At what strain along [100] under uniaxial stress does Ga5InN6 (Cm) have a band gap of 2.28 eV, within 0.01 eV? GLLB-SC runs in GPAW are used to find out. Before these calculations, all structures had been relaxed with PBEsol. Runs are possible only at 0, +1, +2 and +3 %.

At +2 %, the first result is 2.21 eV. Below target. A second run at +1 % is needed to see the direction, and it gives 2.29 eV. Here the search ends, since the result is within the tolerance.